Calculations with r2SCAN in VASP were run to find the biaxial strain in the (001) plane that brought the mean nearest-neighbour distance of Sc2TaNbO8 (Pnc2) to 1.9583 Å within 0.0010 Å. Runs were possible only at -1.2, 0, +1.2 and +2.4 %.

At 0 %, the initial run yielded 1.9667 Å. Because stretching a crystal usually moves its atoms apart, and because the value so far was too high, the search continued with -1.2 %. This run gave 1.9579 Å. The tolerance was met, and the search ended here.